Looking through crystals that contain cobalt for a target formation energy

To find, among 15 crystals that contain cobalt, the one with a formation energy of -0.247 eV/atom, within 0.040 eV/atom, I calculated the candidates one by one using PBE in VASP 6.6.1.

Earlier calculations give the mean nearest-neighbour distance for every candidate, and I have collected these in the following table.

| candidate | mean nearest-neighbour distance (Å) |
|---|---|
| CoNiSi4 (R-3m) | 2.3106 |
| CoCu2Ag (C2/m) | 2.5763 |
| CoCuRu2 (P-6m2) | 2.5565 |
| AlCoNi (Cm) | 2.4258 |
| V3Co2NiSi3 (P3m1) | 2.3361 |
| CoPtSi2 (P2_1/m) | 2.3287 |
| BaCo2As2 (I4/mmm) | 2.5499 |
| CoP3 (Im-3) | 2.2224 |
| MnCoP (P-62m) | 2.2746 |
| AlCo2Cu (P-6m2) | 2.4932 |
| MnFe4Co6Ni5 (Fmmm) | 2.4708 |
| MgCo6Si3Ge3 (P-6m2) | 2.3795 |
| ZnFeCo4S8 (F-43m) | 2.2641 |
| Nb3CoAgMo3 (R3) | 2.5484 |
| CoAg (WC type) | 2.7139 |

In earlier results for crystals that contain cobalt, the ones with a larger mean nearest-neighbour distance mostly have a higher formation energy too, so I picked candidates with that in mind.

The first candidate was CoPtSi2, with a formation energy of -0.646 eV/atom.

To bring the value up, the next candidate needed a larger mean nearest-neighbour distance, so I took AlCo2Cu (2.4932 Å), which gave -0.002 eV/atom.

From a straight line through the last two results I estimated a mean nearest-neighbour distance of about 2.4306 Å, and AlCoNi, at 2.4258 Å, was the closest one still untried. Its result was -0.301 eV/atom.

On a straight line through the previous two points the target falls at a mean nearest-neighbour distance of about 2.4380 Å. Taking the nearest candidate left, MnFe4Co6Ni5 (2.4708 Å), gave -0.008 eV/atom.

No match turned up. Based on the rule behind the search and on what we have so far, the mean nearest-neighbour distance of the crystal we are after ought to lie between 2.4258 Å and 2.4708 Å. The untried candidates all fall outside that range, so the search stops here, with AlCoNi at -0.301 eV/atom as the closest result.